**Finding the share of Na replaced by Li that gives NaI (rock salt) the wanted density**

The question was which share of Na replaced by Li brings the density of NaI (rock salt) to 3.747 g/cm³, give or take 0.020 g/cm³. I answered it with r2SCAN runs in GPAW 26.7.0. Keep in mind that the settings are limited to 0, 25, 75 and 100 %.

I started at 100 %. That gave 4.053 g/cm³. The first run used a setting at one end of the range, and its value was too high. So only settings on one side are left. Next I tried 75 %. It gives 3.915 g/cm³. From the last two runs, a linear estimate gives roughly 45 %. So I ran 25 %, the nearest setting. That gave 3.737 g/cm³. This lies within the tolerance of the target. The search took three runs.